Finding the pressure at which SrAg2Si2 (I4/mmm) reaches a target volume per atom

Finding the pressure at which the volume per atom of SrAg2Si2 (I4/mmm) is 19.967 Å³, within 0.050 Å³, took several PBE calculations in VASP, which I describe below. Bear in mind that the calculations can be set up at 0, 1, 2, 3 and 4 GPa and at no other settings.

I started at 0 GPa and got 20.529 Å³. The value so far was too high, and since pressure lowers the volume per atom, the next setting had to lie on the side that corrects this. I chose 2 GPa, which gave 19.998 Å³. Since this lies within the tolerance, the search was complete after two runs.